Calculations with MACE-MPA-0, performed in MACE 0.3.16 for one candidate at a time, are used to find which of 9 crystals that contain magnesium has a Young's modulus of 106 GPa to within 5 GPa.

The volume per atom of each candidate is known from earlier calculations and is listed below.

| candidate | structure | volume per atom (Å³) |
|---|---|---|
| MgRu2 | cubic Laves | 16.046 |
| MgCo6Sn6 | P6/mmm | 16.243 |
| Mg3Te2S | I-4m2 | 30.462 |
| MgZnAl3InO8 | Cm | 10.765 |
| Ca2Mg2CdO5 | Immm | 12.233 |
| Mg2Zn2HgO5 | R3m | 13.348 |
| Mg2Zn2TeS3 | Amm2 | 24.073 |
| MgCr2Se4 | spinel | 22.380 |
| MgSnSe2 | P4/mmm | 24.696 |

Since earlier results for crystals that contain magnesium show a lower Young's modulus mostly where the volume per atom is larger, the candidates are chosen with this in view.

1. MgZnAl3InO8 is calculated first. Its Young's modulus is 185 GPa.
2. This is too high, so a crystal with a larger volume per atom is taken next. The choice is MgCr2Se4, with a volume per atom of 22.380 Å³, and it gives 53 GPa.
3. The last two results, joined by a straight line, point to a volume per atom of about 17.716 Å³. Calculation for the nearest remaining candidate, MgCo6Sn6 with 16.243 Å³, returns 123 GPa.

No untried candidate has a volume per atom between 16.243 Å³ and 22.380 Å³, which is the range indicated by the results so far and by the rule guiding the search. The search is therefore closed after three runs. The closest result was 123 GPa, for MgCo6Sn6.